Searching among crystals that contain copper for a chosen maximum zone-centre phonon frequency without LO shift

We now ask which of 13 crystals that contain copper has a maximum zone-centre phonon frequency without LO shift of 560 cm⁻¹, within 20 cm⁻¹. The maximum zone-centre phonon frequency without LO shift is calculated with SevenNet-l3i5 in SevenNet, one candidate at a time. The table below lists the mean atomic mass of each candidate, which is already known.

```
candidate   structure  mean atomic mass (u)
Mg2ZnCuO4         R3m                  30.2
ZnCdCu2O4      P4/mmm                  46.1
Cu4BiAs3S4         Pm                  68.0
GaCuSO           P3m1                  45.3
TaAl5CuW       P4/mmm                  70.4
Ta2CuO6       P-42_1m                  57.9
BaCuSnSe4        I4mm                  90.8
CoCuAu2Sn4       P2/m                 123.9
CoCu2Pt           R3m                  95.3
SrZrCu4Si4       P4mm                  54.5
Al5Cu3Ru2      P4/mmm                  52.8
InCuO2           R-3m                  52.6
Cu2AuPt         F-43m                 129.8
```

In earlier results for crystals that contain copper, crystals whose mean atomic mass is higher mostly have a maximum zone-centre phonon frequency without LO shift that is lower. This gives us a reasonable order in which to try the candidates.

1. We begin with CoCuAu2Sn4, which gives 181 cm⁻¹.
2. This is too low, so we turn to a crystal with a lower mean atomic mass: Cu4BiAs3S4, whose mean atomic mass is 68.0 u. It gives 312 cm⁻¹.
3. That lies below the target, so we look for a lower mean atomic mass. The choice is Mg2ZnCuO4, whose mean atomic mass is 30.2 u, and the result is 564 cm⁻¹.

This is close enough to the target, so we have found the crystal in question.